The aim is to identify, among 10 crystals that contain carbon, a crystal whose band gap is 2.044 eV within 0.200 eV. Candidates are calculated sequentially with G0W0@PBE, using VASP 6.6.1. The calculations used structures previously relaxed with PBE.

The following table lists the mean atomic mass, already known, for each candidate.

<table>
<tr><th>candidate</th><th>structure</th><th>mean atomic mass (u)</th></tr>
<tr><td>ZrSiC2</td><td>P6_3mc</td><td>35.8</td></tr>
<tr><td>SiGeSn2C4</td><td>P3m1</td><td>48.3</td></tr>
<tr><td>BaC2</td><td>C2/c</td><td>53.8</td></tr>
<tr><td>TiC2O6</td><td>C222</td><td>18.7</td></tr>
<tr><td>CO2</td><td>P4_12_12</td><td>14.7</td></tr>
<tr><td>SiC</td><td>wurtzite</td><td>20.0</td></tr>
<tr><td>GeC3</td><td>P-4m2</td><td>27.2</td></tr>
<tr><td>SiGeC6</td><td>P-4m2</td><td>21.6</td></tr>
<tr><td>MgCN2</td><td>R-3m</td><td>16.1</td></tr>
<tr><td>TiSi2C3</td><td>I-4m2</td><td>23.3</td></tr>
</table>

Earlier results show that for crystals that contain carbon the band gap is mostly smaller when the mean atomic mass is higher. The choice of candidates follows this trend. The search begins with TiC2O6, which gives 4.903 eV. With the value too high, the next choice is ZrSiC2, whose mean atomic mass of 35.8 u is higher. The calculation gives 1.128 eV. A straight line through the last two results places the target at a mean atomic mass of about 31.7 u. Of the remaining candidates, GeC3 comes closest, at 27.2 u, and gives 2.138 eV. This lies within the tolerance, which identifies this crystal as the one sought.